We sought the biaxial strain in the (0001) plane at which the mean nearest-neighbour distance of GaIn5N6 (P3m1) reaches 2.1277 Å, within 0.0030 Å, using PBEsol calculations in VASP. Within this study, runs can be made at -3, -1.5, 0, +1.5 and +3 % and at no other setting.

We started at −1.5 %, which gives 2.0872 Å. At this stage the result was too low. It is known that stretching a crystal usually moves its atoms apart, so 0 % was chosen next, giving 2.0999 Å.

From a straight line through the two most recent points, the target lies at roughly +3.3 %. At +3 %, the closest setting available, we obtain 2.1277 Å. The result agrees with the target of 2.1277 Å within the tolerance, so the search stopped here.